The mean nearest-neighbour distance of ZnCdO2 (R3m) as we varied the biaxial strain in the (0001) plane

What we set out to find was the biaxial strain in the (0001) plane that brought the mean nearest-neighbour distance of ZnCdO2 (R3m) to 2.054 Å within 0.001 Å, using PET-OMat-S calculations in UPET. Only the settings -1, -0.5, 0, +0.5 and +1 % are admissible for the calculations.

We started at 0 % and got 2.049 Å. At this point the value was too low. We knew that stretching a crystal usually moves its atoms apart, so we moved to +1 %, which gave 2.054 Å. That fell inside the tolerance, and we were done after two runs.